### How a crystal with a target electronic permittivity is picked out from crystals of three elements

The question is which of 11 crystals of three elements has an electronic permittivity of 3.4, within 0.2. It is answered by calculating the electronic permittivity of the candidates one by one, with LDA in Quantum ESPRESSO. The structures were not relaxed in these calculations. They had already been relaxed with PBEsol.

Earlier calculations have provided the minimum direct gap of all candidates. They are collected in the following table.

```
candidate	minimum direct gap (eV)
SrTiO3 (cubic perovskite)	2.2
Rb2SiF6 (Fm-3m)	7.0
BaBrF (P4/nmm)	4.6
Li3ClO (Pm-3m)	4.6
AlTlO2 (Fd-3m)	2.4
MgZnO2 (R3m)	1.7
SnPbO3 (P4mm)	2.1
Ca2AsCl (P3m1)	1.6
LaYO3 (P3m1)	4.3
GaBN2 (R3m)	3.4
Cs2SiF6 (Fm-3m)	7.0
```

Earlier results for crystals of three elements show that those with a larger minimum direct gap mostly have a lower electronic permittivity. This is used to guide the choice of the next candidate.

The first candidate is Cs2SiF6, for which an electronic permittivity of 2.1 is obtained.

The result lies below the target. For this reason BaBrF is taken next, as its minimum direct gap is smaller (4.6 eV). A value of 3.4 is obtained.

This result lies within the tolerance, and the search among the crystals is stopped here after two runs.